Matching a target longitudinal speed of sound within crystals that contain arsenic

Using PET-OMat-S in UPET, we calculate the longitudinal speed of sound of 13 crystals that contain arsenic one by one until one comes within 0.08 km/s of 4.63 km/s. We start from the volume per atom of the candidates, which earlier calculations have already provided.

```
candidate       structure  volume per atom (Å³)
AlGa2AsP2           I-4m2                  21.8
Ga3SbAs2             P3m1                  25.9
TiAs             P6_3/mmc                  17.5
Cs3K9In2As6            Pm                  36.6
AlIn2Sb2As           P3m1                  32.0
Al3GaIn2Sb2As4         Cm                  27.6
Sr3AsBr3            Pm-3m                  35.6
Ga2AsP               R-3m                  18.4
Sr2CaMgCu4As4        C2/m                  20.6
Al8SbAs7               Pm                  24.3
Al2GaInSbAs3           Pm                  26.6
InAs                 Pmmn                  23.4
In5Sb2AsP2             Cm                  30.9
```

For crystals that contain arsenic, earlier results suggest that the volume per atom and the longitudinal speed of sound tend to move in opposite directions: a larger volume per atom mostly means a lower longitudinal speed of sound. That guides which candidate to try.

Our first calculation is for Al3GaIn2Sb2As4. The result is 4.48 km/s. Since that falls short, we go for a smaller volume per atom. Al2GaInSbAs3, with a volume per atom of 26.6 Å³, gives 4.56 km/s. This crystal meets the target of 4.63 km/s within the tolerance, and the search ends.